The task is to find the pressure giving Ba2ZrTiO6 (P4/mmm) a mean nearest-neighbour distance of 2.15 Å, to within 0.01 Å. Runs are done with CHGNet 0.3.0 in the chgnet package. The available settings are limited to 0, 3, 6 and 12 GPa.

At 0 GPa, the first run gives 2.20 Å. It is known that pressure usually brings the atoms closer together. With the value too high, the next setting is 6 GPa, and it gives 2.18 Å.

A straight line through the last two results meets the target at about 15.0 GPa, so we run at the nearest available setting, 12 GPa, and get 2.15 Å. This is close enough to the target, and the search ends after three runs.